### Search among crystals of space group P-4m2 for a wanted elastic constant C44

The search covers 10 crystals of space group P-4m2. Sought: an elastic constant C44 of 26.8 GPa within 0.8 GPa, calculated with PET-OMAD-S in UPET, one candidate per run. Candidates and their volume per atom from prior calculations:

<table>
<tr><th>candidate</th><th>volume per atom (Å³)</th></tr>
<tr><td>TaAl2W5</td><td>15.49</td></tr>
<tr><td>SiPb2C</td><td>23.59</td></tr>
<tr><td>Zn2SeS</td><td>20.74</td></tr>
<tr><td>ZnHgSe2</td><td>25.37</td></tr>
<tr><td>Zn2TeSe</td><td>25.13</td></tr>
<tr><td>La2ZnAgSb4</td><td>25.19</td></tr>
<tr><td>ZnCd2HgTe4</td><td>32.71</td></tr>
<tr><td>ZnCd2HgSe4</td><td>26.76</td></tr>
<tr><td>Cd2TeSe</td><td>31.10</td></tr>
<tr><td>ZnCd2HgS4</td><td>23.38</td></tr>
</table>

Guide for the search: in crystals of space group P-4m2, earlier results pair a larger volume per atom mostly with a lower elastic constant C44. First candidate: ZnCd2HgS4, with an elastic constant C44 of 28.0 GPa. The result is too high. The next candidate is SiPb2C, with a larger volume per atom of 23.59 Å³. It gives 34.1 GPa. SiPb2C does not follow the rule of thumb: its result is further from the target. Other factors besides the volume per atom play a part. Since the value is above the target, La2ZnAgSb4 follows, with its larger volume per atom of 25.19 Å³. It gives 26.4 GPa. The target was 26.8 GPa, and this crystal meets it. Search stopped after three runs.